### Finding the strain along [010] under uniaxial stress that gives Sr4PdPb (Pmn2_1) a prescribed volume per atom

The question to be answered is at which strain along [010] under uniaxial stress the volume per atom of Sr4PdPb (Pmn2_1) reaches 36.90 Å³, within 0.03 Å³. It is answered by calculations with PBE in the unnamed plane-wave code. Only a limited set of settings is available for the calculations, namely -3.6, -2.4, -1.2 and 0 %.

First, the calculation is carried out at 0 %. The result is 37.28 Å³. The next setting is fixed by the observation that stretching a crystal usually gives it more volume. As the present value is too high, the run is made at -1.2 %. It gives 37.10 Å³. If the last two points are joined by a straight line, the target is met at roughly -2.5 %. At -2.4 %, the nearest setting that can be used, the result is 36.92 Å³. The target of 36.90 Å³ is thus met within the tolerance, and the search is complete after three runs.